### Screening crystals that contain scandium by elastic constant C11

To find which of 12 crystals that contain scandium reaches an elastic constant C11 of 69 GPa within 10 GPa, calculations with PET-OMat-S in UPET are made candidate by candidate.

For each candidate, earlier calculations give the formation energy shown in the table.

| candidate | structure | formation energy (eV/atom) |
|---|---|---|
| Sc5VN6 | P-3m1 | -1.805 |
| Y6ScInN8 | R-3m | -1.540 |
| ScAl3N4 | Pm-3m | -1.295 |
| YSc2N3 | I4/mmm | -1.848 |
| ScAlP2 | R3m | -0.736 |
| Li2ScVRh4 | R-3m | -0.492 |
| Y2Sc3N5 | I4/mmm | -1.842 |
| ScBi | rock salt | -0.646 |
| Sc4CN3 | Pm-3m | -1.506 |
| Sc2GaBi3 | P-6m2 | -0.283 |
| Sc3Ga5N8 | P3m1 | -0.903 |
| NaScNi4Si2 | P-6m2 | -0.433 |

Since earlier results for crystals that contain scandium show a higher formation energy mostly going with a lower elastic constant C11, the candidates are chosen accordingly.

1. Calculated first, YSc2N3 gives 355 GPa.
2. That is too high, so a crystal with a higher formation energy comes next: Li2ScVRh4, whose formation energy is -0.492 eV/atom. It gives 208 GPa.
3. Too high a result calls for a higher formation energy, and Sc2GaBi3, with -0.283 eV/atom, gives 51 GPa.
4. By a linear estimate from the last two results, the target corresponds to a formation energy of about -0.307 eV/atom. The closest remaining candidate, NaScNi4Si2 at -0.433 eV/atom, gives 198 GPa.

The search ends here without a suitable crystal. Its guiding rule, applied to the results obtained so far, points to a formation energy between -0.433 eV/atom and -0.283 eV/atom, yet no remaining candidate lies in this interval. Closest was Sc2GaBi3, with 51 GPa.